Calculations at the CHGNet 0.3.0 level in the chgnet package were used to locate the strain along [11-20] under uniaxial stress at which CoPtSeO (R3m) attains a transverse strain of 0.6 %, to within 0.1 %. Runs can be carried out only at -3, -1.5, +1.5 and +3 %, with no intermediate settings.

We began at +1.5 %, which yields -0.7 %.

It is known that a crystal that is stretched in one direction usually shrinks across it. As the value reached so far is too low, the search moves to the side this points to, where -1.5 % gives 0.6 %. This agrees with the target of 0.6 % within the tolerance, and the search therefore ends here.